Finding the biaxial strain in the (100) plane that gives CaMgF4 (P4/mmm) a target mean nearest-neighbour distance

For CaMgF4 (P4/mmm), we look for the biaxial strain in the (100) plane at which the mean nearest-neighbour distance comes to 2.254 Å within 0.002 Å. All runs use PBE and are done in CP2K 2026.2. Runs can be done at -2, -1, 0, +1 and +2 %, but not at any setting in between or beyond.

We start at 0 % and get 2.266 Å.
So far the value is too high. Since stretching a crystal usually moves its atoms apart, the next setting to try is -2 %, which gives 2.243 Å.
Drawing a straight line through the last two points puts the target near -1.0 %, so we run at -1 %, the closest setting available, and get 2.254 Å.
This result is close enough, so no further runs are needed.